Strain along the line at right angles to a shortest lattice vector under uniaxial stress required for a target band gap of W2MoSe3S3 (single layer)

Target: a band gap of 1.71 eV for W2MoSe3S3 (single layer), within 0.01 eV, set by strain along the line at right angles to a shortest lattice vector under uniaxial stress. Runs use r2SCAN in VASP 6.6.1. Settings other than 0, +1.2, +2.4 and +3.6 % are not available.

Starting at +1.2 % gives 1.66 eV. Too low, with no direction known from one run. A second run at +2.4 % gives 1.55 eV.

Turning to the other side, a run at 0 % gives 1.71 eV. The result is within the tolerance, so the search stops here, after three runs.